The target is a mean nearest-neighbour distance of 2.1921 Å for C (diamond), with a tolerance of 0.0400 Å. The setting varied is the share of C replaced by Si. Each run uses MEAM in LAMMPS. Calculations are available only at 0, 50, 87.5 and 100 %.

The starting point is 0 %. There the value is 1.5400 Å.

The first run used an extreme setting. Its value was too low. Only settings on one side remain. The next run uses 87.5 %. It gives 2.1687 Å.

The tolerance is met. The search took two runs in total.